Picking out a crystal with the right effective electron mass from crystals that contain gallium

Here we search among 12 crystals that contain gallium for an effective electron mass of 0.215 mₑ. A result within 0.008 mₑ counts as a match. We calculate the candidates one after another with MS2 in GPAW. Before these calculations, the crystal structures had been relaxed with PBE. The following table gives one value per candidate: its minimum direct gap, as found in earlier calculations.

```
candidate              minimum direct gap (eV)
LiGaS2 (I-42d)                             3.3
GaAlAs2 (P3m1)                             1.2
Ga2Ge2O7 (Fd-3m)                           0.9
AlGa2BAs4 (Pm)                             1.0
ScAl2GaN4 (Cm)                             3.3
AlGaIn2O6 (P-6m2)                          2.1
GaCuAsCl (I2_12_12_1)                      0.5
Ga4As3P (Amm2)                             0.9
Ga4In4As3P5 (Cm)                           0.7
Ga8As7P (Pm)                               0.8
AlGa6As5P2 (Cm)                            1.2
GaIn3S6 (R3)                               0.8
```

When we choose among the candidates, a pattern from earlier results helps. In crystals that contain gallium, those with a larger minimum direct gap mostly also have a larger effective electron mass.

Our first choice is Ga4As3P, and the calculation gives 0.057 mₑ. Too low, so next comes AlGaIn2O6 with a larger minimum direct gap of 2.1 eV, giving 0.221 mₑ. This matches the target of 0.215 mₑ, so this crystal is the one we were looking for. The search took two runs.